Control of lattice parameter c in TiTaAl2 (Pmmm) by pressure

This memo describes a search for the pressure at which TiTaAl2 (Pmmm) has a lattice parameter c of 5.557 Å, with a tolerance of 0.003 Å. The calculations use r2SCAN+rVV10 in VASP. Only the following settings can be evaluated: 0, 1.5, 3 and 6 GPa.

An initial run is made at 0 GPa and gives 5.623 Å.

With the result too high, the next setting is chosen on the side indicated by physics: pressure usually shortens the lattice parameters. The run at 1.5 GPa returns 5.605 Å.

Using a linear estimate from the last two runs, the target lies at about 5.5 GPa. The nearest available setting, 6 GPa, gives 5.556 Å.

This meets the tolerance, and the search is complete after three runs.